A search among gold-doped crystals for a chosen change in volume per atom

Among 10 gold-doped crystals, we look for a change in volume per atom of 1.743 %, within 0.100 %. Calculations with PBEsol in VASP 6.6.1 test the candidates one after another. The distance to the site's neighbours of every candidate is known from earlier calculations. Here they are.

```
candidate  crystal structure                      defect  mean distance to neighbours (Å)
La2PbS4                I-42d  Au-doped, cell of 28 atoms                             2.98
ScPtSb          half-Heusler  Au-doped, cell of 24 atoms                             2.79
Mg2Cd3Ag3              P-6m2  Au-doped, cell of 24 atoms                             2.92
Mg2ZnS3                P-3m1  Au-doped, cell of 24 atoms                             2.61
Ta                       bcc  Au-doped, cell of 32 atoms                             2.87
Cu                       hcp  Au-doped, cell of 36 atoms                             2.59
Li6ZnCd                 R-3m  Au-doped, cell of 32 atoms                             2.89
Pd4Pt2Si3               Amm2  Au-doped, cell of 36 atoms                             2.51
PbCl2                   Pnma  Au-doped, cell of 24 atoms                             2.88
Mg2ZnO3                 C2/m  Au-doped, cell of 36 atoms                             2.28
```

For gold-doped crystals, earlier results help. When the distance to the site's neighbours is larger, the change in volume per atom is mostly smaller. The choice follows this trend.

Candidate one is Au-doped La2PbS4. Its calculated change in volume per atom is 0.038 %. This falls short. A smaller distance to the site's neighbours should help, so Au-doped Mg2ZnS3 is tried. Its distance to the site's neighbours is 2.61 Å, its result 1.885 %. That is too high. So a crystal with a larger distance to the site's neighbours comes next: Au-doped ScPtSb, whose distance to the site's neighbours is 2.79 Å. It gives 1.056 %. Summary of the search: three runs in total, and no crystal found. Judging by the results and the guiding rule, the wanted distance to the site's neighbours lies between 2.61 Å and 2.79 Å. No untried candidate has a value in this interval. Nearest was Au-doped Mg2ZnS3, with 1.885 %.